# Which of the films that contain sulfur reaches the wanted ionisation energy?

The goal is an ionisation energy of 5.09 eV, within 0.06 eV, among 11 films that contain sulfur. We calculate candidates one by one with r2SCAN in the unnamed plane-wave code.

The table below lists the band gap of each candidate from earlier calculations.

| candidate | crystal structure | film | band gap (eV) |
|---|---|---|---|
| CsCrS2(11-20) | R-3m | 5.5 Å | 0.444 |
| Zn6Cd2S7O(11-20) | – | 8 Å, O at the surface | 2.410 |
| Al2In2S5O(100) | C2 | 4.5 Å | 1.089 |
| Cd3Hg2Se2S3(11-20) | R3m | 4.3 Å | 1.913 |
| SrS3(010) | Aea2 | 8.1 Å | 1.774 |
| MgZn4S5(11-20) | R3m | 3.9 Å | 3.563 |
| GeSnSeS(11-20) | R3m | 4.0 Å | 1.375 |
| CuSbS2(100) | Pnma | 6.0 Å | 0.290 |
| Al2CS(11-20) | R3m | 6.9 Å | 1.432 |
| Mg4Se3S(11-20) | P-6m2 | 11.1 Å | 2.858 |
| Zn2BeSe2S(11-20) | P3m1 | 3.8 Å | 3.622 |

We choose candidates using a trend from earlier results for films that contain sulfur: where the band gap is larger, the ionisation energy is mostly higher. The first candidate is Mg4Se3S(11-20), and its ionisation energy comes out as 5.59 eV. Since the value is too high, we try Zn6Cd2S7O(11-20), which has a smaller band gap (2.410 eV). It gives 6.19 eV. For Zn6Cd2S7O(11-20), the value goes the wrong way, which shows that the band gap is not all that counts. We need a lower result, so we take Al2In2S5O(100), with a smaller band gap of 1.089 eV. The calculation gives 6.01 eV. This is too high, so we move to a crystal with a smaller band gap: CuSbS2(100), with 0.290 eV. It gives 5.06 eV. This crystal meets the target of 5.09 eV, so the search ends after four runs.